The question here is at which biaxial strain in the (0001) plane the volume per atom of TaNb3N4 (P-6m2) reaches 10.81 Å³, within 0.02 Å³. We answer it with PBE calculations in VASP. The available settings are limited to -0.75, 0, +0.75 and +1.5 %.

At +1.5 %, the first calculation yields 11.21 Å³. Our current value is too high, and stretching a crystal usually gives it more volume. The search therefore moves to 0 %, which gives 10.94 Å³. A straight line through the last two runs reaches the target at about −0.72 %. The nearest setting available is −0.75 %, which gives 10.80 Å³. The result is close enough to the target, so we are done after three runs.